### Tuning the density of Ti (P6/mmm) by strain along [0001] under uniaxial stress

At which strain along [0001] under uniaxial stress does the density of Ti (P6/mmm) come to 4.683 g/cm³? The tolerance is 0.004 g/cm³. Runs are done with PET-MAD-S 1.6 in UPET. Calculations can be done for -1.5, -0.75, 0, +0.75 and +1.5 % and for no other settings.

The search starts at 0 %, which gives 4.642 g/cm³. Stretching a crystal usually lowers its density. The value so far is too low. So -0.75 % is tried next. It gives 4.662 g/cm³. The last two points on a straight line give about -1.54 % for the target. The run goes to -1.5 %, the nearest option, and gives 4.682 g/cm³. This is close enough. The search is complete after three runs.